## Searching films that contain oxygen for a chosen ionisation energy

The question is which of 11 films that contain oxygen has an ionisation energy of 6.8 eV, within 0.1 eV. We calculate the ionisation energy one candidate at a time, with optB88-vdW in CP2K 2026.2. The geometry of each crystal comes from an earlier relaxation with PBEsol. Earlier calculations give the band gap of each candidate, as listed below.

| candidate | crystal structure | film | band gap (eV) |
|---|---|---|---|
| LaYO3(11-20) | P3m1 | 5.7 Å | 2.40 |
| TaAlTeO3(001) | – | 10 Å, Te at the surface | 0.20 |
| MgZn3O4(010) | Cm | 8.1 Å | 1.74 |
| TaAlO4(001) | – | 10 Å, O at the surface | 3.08 |
| Rh2O3(0001) | R-3c | 9.2 Å | 0.50 |
| ScInO3(001) | C2/m | 19.7 Å | 2.77 |
| TiGeO4(001) | P2_1/c | 4.9 Å | 2.44 |
| Li2SnO3(100) | Cmc2_1 | 5.0 Å | 2.68 |
| Bi2O3(001) | P-42_1c | 11.1 Å | 1.82 |
| Al2O3(010) | Pbcn | 4.8 Å | 2.42 |
| Al2Si2O7(001) | C2/c | 8.8 Å | 4.84 |

In earlier results for films that contain oxygen, the band gap and the ionisation energy mostly rise together: a larger band gap tends to come with a higher ionisation energy. This informs which candidate we take.

The first candidate is TaAlTeO3(001), and its ionisation energy comes out as 4.6 eV. Since the value is too low, we pick a candidate with a larger band gap. That is Li2SnO3(100), at 2.68 eV, which yields 6.4 eV. The straight line through the two most recent results meets the target at a band gap near 3.23 eV. So TaAlO4(001) is next, at 3.08 eV, and it gives 7.1 eV. A straight line through the last two results puts the target at a band gap of about 2.91 eV. Of the remaining candidates, ScInO3(001) comes nearest (2.77 eV), and it gives 6.8 eV. This crystal satisfies the requirement, and we can stop after four runs.